### The formation energy of crystals with the zinc-blende structure: a search for a given value

Among 12 crystals with the zinc-blende structure, a crystal with a formation energy of -0.44 eV/atom within 0.06 eV/atom is sought. The candidates are calculated one after another with WC in SIESTA 5.4.2.

The following table lists the candidates together with their mean nearest-neighbour distance, taken from earlier calculations.

| candidate | mean nearest-neighbour distance (Å) |
|---|---|
| MgO | 1.99 |
| HgTe | 2.83 |
| GaAs | 2.47 |
| SiC | 1.90 |
| ZnTe | 2.65 |
| GaSb | 2.67 |
| AlSb | 2.68 |
| BAs | 2.08 |
| HgO | 2.24 |
| InSb | 2.84 |
| ZnS | 2.32 |
| ZnO | 1.97 |

For crystals with the zinc-blende structure, it is known from earlier results that the formation energy is mostly higher where the mean nearest-neighbour distance is larger. This relation served as a guide in the search.

Calculation of InSb as the first candidate yields -0.08 eV/atom. The value is too high, and GaSb, having a smaller mean nearest-neighbour distance of 2.67 Å, is therefore examined. It gives -0.12 eV/atom. To lower the result, a crystal with a smaller mean nearest-neighbour distance is selected: GaAs (2.47 Å). Its calculation yields -0.33 eV/atom. Linear estimation based on the previous two results points to a mean nearest-neighbour distance of about 2.37 Å. Accordingly, ZnS, with 2.32 Å, is calculated next, giving -0.91 eV/atom. After four runs, the search was concluded without a match. A mean nearest-neighbour distance between 2.32 Å and 2.47 Å is indicated for the sought crystal by the guiding rule and the data collected, but no untried candidate lies within that range. The nearest result was that of GaAs, -0.33 eV/atom.